The question was which share of B replaced by Al gave BP (zinc blende) a Young's modulus of 162.9 GPa, within 8.0 GPa. It was answered with calculations using PBEsol in GPAW. The workflow allowed runs at 0, 25, 50, 75 and 100 % and at no other settings.

The search began at 0 %, which gave 370.7 GPa. A value that was too high came from the first run, which had used the setting at the end of the range. The search therefore continued with 50 % on the only side left, and this run gave 183.5 GPa. The direction was right but the distance too short, so 100 % was tried next and gave 116.2 GPa. The last two runs, joined by a straight line, pointed to about 65 %. At 75 %, the closest available setting, the result was 144.9 GPa. The target of 162.9 GPa fell between the results of 50 % and 75 %, two neighbouring settings, and neither result was within the tolerance. The search therefore ended without a match. Of the two, 75 % came closest, with 144.9 GPa. Interpolating linearly between the two results gave an estimate of about 63 % for the target.